Searching crystals of space group I-4m2 that contain phosphorus for a wanted elastic constant C33

Using PET-OMAD-S in UPET 0.3.1, we calculate the elastic constant C33 of 15 crystals of space group I-4m2 that contain phosphorus one at a time until one comes to 227.21 GPa, within 5.00 GPa. Earlier calculations provide the volume per atom of every candidate. We collect them in the following table.

| candidate | volume per atom (Å³) |
|---|---|
| GaIn2Sb2P | 29.3 |
| Ga3AsP2 | 20.9 |
| AlGa2SbP2 | 22.8 |
| AlB2AsP2 | 14.9 |
| Ga3As2P | 21.8 |
| BaGaCuP2 | 19.8 |
| AlGa2In2P5 | 22.2 |
| Al3AsP2 | 21.2 |
| InB2P3 | 15.3 |
| AlGa2P3 | 20.2 |
| Al2InAsP2 | 22.8 |
| In5AsP2N2 | 21.5 |
| Al2InSbP2 | 24.7 |
| Ga5SbAs2P2 | 22.7 |
| Ga2InAsP2 | 22.7 |

For crystals of space group I-4m2 that contain phosphorus, earlier results suggest that the elastic constant C33 is mostly lower where the volume per atom is larger. We let this guide the search.

Ga2InAsP2 goes first, with an elastic constant C33 of 100.37 GPa.

The result is below the target, so we pick a crystal with a smaller volume per atom. AlB2AsP2, at 14.9 Å³, gives 230.70 GPa.

With this result inside the tolerance, the search has found its crystal after two runs.